## A search among crystals of space group P3m1 that contain carbon for a chosen longitudinal speed of sound

I searched 8 crystals of space group P3m1 that contain carbon for a longitudinal speed of sound of 5.837 km/s, allowing 0.100 km/s. The calculations were made with PET-OMAD-S in UPET, one candidate after another. The mean atomic mass is already known for every candidate and is listed below:

| candidate | mean atomic mass (u) |
|---|---|
| Hf2TiC2N | 73.81 |
| ZrHf2CN2 | 81.37 |
| Si7SnC8 | 25.71 |
| TaNb3Si2C6 | 48.99 |
| HfMoC | 95.48 |
| TiSiC2 | 24.99 |
| TiTaNb2C2 | 73.11 |
| TaNb2MoC2 | 81.12 |

In earlier results for crystals of space group P3m1 that contain carbon, the mean atomic masses and longitudinal speeds of sound mostly move in opposite directions, a higher mean atomic mass going with a lower longitudinal speed of sound. I used this when choosing among the candidates.

For TiSiC2, the first candidate, the result was 8.922 km/s. To bring the value down, the next crystal needed a higher mean atomic mass. I took TiTaNb2C2, with 73.11 u, and the result was 5.590 km/s. As the value was too low, I moved to TaNb3Si2C6, whose mean atomic mass of 48.99 u is lower. It gave 6.796 km/s. I regret that the search ended without finding a crystal that meets the requirement. By the rule that guided it and by the results obtained, the mean atomic mass of the wanted crystal should fall between 48.99 u and 73.11 u. No untried candidate lies in that interval. Of all the crystals computed, TiTaNb2C2 came closest, with 5.590 km/s.